At which biaxial strain in the (001) plane does the mean nearest-neighbour distance of Si3Ge5 (Cm) come to 2.4446 Å, within 0.0010 Å? This is determined by calculations with optB88-vdW in CP2K. No settings other than 0, +1, +2 and +3 % can be run.

Starting at 0 %, the result is 2.4199 Å. Status: the value is too low. It is known that stretching a crystal usually moves its atoms apart. Setting +1 % lies on the side this indicates, and its result is 2.4290 Å.

A straight line through the two latest points meets the target near +2.7 %, so +3 % is chosen. Result: 2.4448 Å. That meets the target of 2.4446 Å within the set tolerance, so no further runs are needed.